Among 10 crystals that contain molybdenum, I look for one with a Fermi velocity of 3.455 ×10⁵ m/s, within 0.200 ×10⁵ m/s, calculating one candidate at a time with AM05 in SIESTA. Before these calculations, PBE serves to relax the crystal structures.

For each candidate, the mean atomic mass is already known. The table gives it.

| candidate | structure | mean atomic mass (u) |
|---|---|---|
| NiMoSi | half-Heusler | 61 |
| NbMo | Cmmm | 94 |
| W3Mo | P2/m | 162 |
| TaMo2 | Fmmm | 124 |
| NbMo2 | I4/mmm | 95 |
| WMo2 | I4/mmm | 125 |
| WMo | P2_1/m | 140 |
| CoNiCuMo | I-4m2 | 69 |
| NbMoN2 | P-6m2 | 54 |
| TiMo2 | I4/mmm | 80 |

For crystals that contain molybdenum, earlier results show the mean atomic mass and the Fermi velocity mostly rising together. I use this to pick the next candidate. For WMo, the first candidate, the Fermi velocity comes out at 7.210 ×10⁵ m/s. Too high, so I move to a lower mean atomic mass. CoNiCuMo has 69 u and comes out at 2.754 ×10⁵ m/s. The linear estimate from the last two results points to a mean atomic mass of about 80 u. TiMo2 is nearest among those left, with 80 u, and comes out at 4.692 ×10⁵ m/s. After three runs, the search ends without a match. The results so far and the rule behind the search point to a crystal with a mean atomic mass between 69 u and 80 u, but none of the untried candidates lies in that range. The closest value comes from CoNiCuMo, at 2.754 ×10⁵ m/s.